Adjusting biaxial strain in the (001) plane to reach a target band gap in K4ZnP2 (C222_1)

Target for this search: a band gap of 1.75 eV for K4ZnP2 (C222_1), within 0.01 eV, set by choosing the biaxial strain in the (001) plane. The runs are done with HSE06@PBE in GPAW 26.7.0. The crystal structures used here had been relaxed beforehand with r2SCAN. At present, the calculations can be carried out at 0, +1.5, +3 and +4.5 % only.

The first run, at 0 %, gives 1.82 eV. Starting from an end setting gave a result that is too high. The search therefore proceeds in the one direction left open, to +1.5 %, where the result is 1.75 eV. This lies within the tolerance, so the search ends here.